This memo tracks a search through 15 crystals of space group R-3 for a band gap of 3.78 eV, within 0.20 eV. Each candidate is run separately with r2SCAN in VASP. For reference, the known values of mean atomic mass are:

```
candidate  mean atomic mass (u)
Al6MoO12                     24
LiSbO3                       35
PdPt3Te8                    143
TaNbAl10                     45
La3Co2                      107
TlMo6Te8                    120
BaMo6S8                      65
KAlC2O6                      19
AgNbO3                       50
MgSnO3                       38
BaSnB2O6                     37
Na3YCl6                      37
Li6MoO6                      18
NaAuC2N2                     45
Y3ScO6                       41
```

For crystals of space group R-3, earlier results point to a trend: as the mean atomic mass goes up, the band gap mostly goes down. So a higher mean atomic mass suggests a smaller band gap, and we pick accordingly.

We start with BaMo6S8. Its band gap is 0.00 eV. We fell short, so the next pick has a lower mean atomic mass. That is KAlC2O6, with 19 u, giving 5.37 eV. Linear estimate from the last two results: a mean atomic mass of about 33 u. Among the candidates left, LiSbO3 is closest (35 u) and gives 3.76 eV. So this is the one, and the search ends here.